# Matching a wanted minimum direct gap within crystals that contain molybdenum

The target is a minimum direct gap of 0.6 eV, within 0.1 eV. The candidates are 12 crystals that contain molybdenum. Each is calculated in turn with r2SCAN in VASP 6.6.1. A separate relaxation with PBE+D3(BJ) gave the crystal structures. The table below lists the known mean atomic mass of each candidate.

```
candidate    structure  mean atomic mass (u)
ZrMo2O8          P-3m1                    37
Mo2SeS3           C2/m                    61
WMo3Se5S3         P3m1                    80
CdMoTeO6       P-42_1m                    48
Mo4SeS7             Cm                    57
Mo4Se3S5          P3m1                    65
ZrMoTeO8          P3m1                    40
Mo4Se7S           P3m1                    81
Mo4Te2Se3S3       P3m1                    81
W3MoSe8           Pmm2                   107
WMoS4             Pmma                    68
Mo2Se3S          P-3m1                    77
```

Earlier results for crystals that contain molybdenum show a pattern. Those with a higher mean atomic mass mostly have a smaller minimum direct gap. This guides the choice. We start with Mo2Se3S. The result is 1.5 eV. This is too high. So a crystal with a higher mean atomic mass comes next. That is Mo4Te2Se3S3, with a mean atomic mass of 81 u. It gives 0.6 eV. This crystal fits. The search is complete after two runs.